This page tracks a search: what strain along [010] under uniaxial stress brings the band gap of GaCuAsCl (Cc) to 0.19 eV, to within 0.01 eV? The calculations use PBEsol in GPAW 26.7.0. The crystal structures used here are relaxed beforehand with PBE. We can run the calculations only at -1.5, -0.75, 0, +0.75 and +1.5 %.

Our first run uses 0 % and returns 0.25 eV. The value is too high. With only one run we cannot tell the direction, so a second run at +0.75 % follows and gives 0.22 eV. Fitting a straight line to the last two runs puts the target near +1.50 %. We take +1.5 %, the closest setting, which yields 0.19 eV. This lies within the tolerance, so the search stops here after three runs.